### Setting the biaxial strain in the (0001) plane to obtain a target band gap for AlGa4P4N (R3m)

In this exercise we ask at which biaxial strain in the (0001) plane the band gap of AlGa4P4N (R3m) reaches 0.746 eV, within 0.020 eV. We answer the question with HSE06 calculations in the unnamed plane-wave code. The calculations in this exercise can only be run at the following settings: -4.5, -3, -1.5 and 0 %.

Our first run is at 0 %, and it comes out at 0.920 eV. Since the first run already sat at an end of the range and came out too high, the search can only move the other way. -1.5 % gives 0.848 eV. Fitting a straight line through the last two runs, we expect the target at about -3.6 %, so the next run is at -3 %, the nearest possible setting. It gives 0.741 eV. This meets the target of 0.746 eV within the tolerance, and the search is complete.